We search 11 crystals that contain magnesium for one with a band gap of 2.3 eV, within 0.1 eV. Each candidate is calculated in turn with HSE06 in VASP. All calculations start from structures relaxed with r2SCAN. For guidance, the table below gives the known mean atomic mass of each candidate.

| candidate | structure | mean atomic mass (u) |
|---|---|---|
| MgH2 | Pnma | 9 |
| Mg2TeS | P3m1 | 52 |
| CsMg4AsN2 | P4/mmm | 42 |
| CaMgC2O6 | R-3 | 18 |
| Li2MgGeSe4 | I-42m | 53 |
| MgZrS3 | Cm | 42 |
| Mg3Cd5Si4 | P-43m | 62 |
| BaMg2Sb2 | I4/mmm | 86 |
| MgCdO2 | P4/mmm | 42 |
| MgZnCd2Se4 | Amm2 | 79 |
| LaMgAlO4 | Aem2 | 36 |

Earlier work on crystals that contain magnesium shows that their band gaps mostly fall as their mean atomic masses grow, so the mean atomic mass of a candidate is a fair guide to its band gap.

1. For MgZnCd2Se4, the first candidate, the band gap is 2.1 eV.
2. Too low, so we pick a lower mean atomic mass. For Mg3Cd5Si4, with 62 u, we get 0.0 eV.
3. This goes against the rule of thumb, since Mg3Cd5Si4 moved away from the target. The mean atomic mass is clearly not the only factor, and the search goes on. Since the value is too low, we move to LaMgAlO4, which has a lower mean atomic mass (36 u). The result is 4.1 eV.
4. We need a lower value, so we choose Mg2TeS with its higher mean atomic mass of 52 u. It gives 2.4 eV.

This is the crystal we were after, which ends the search after four runs.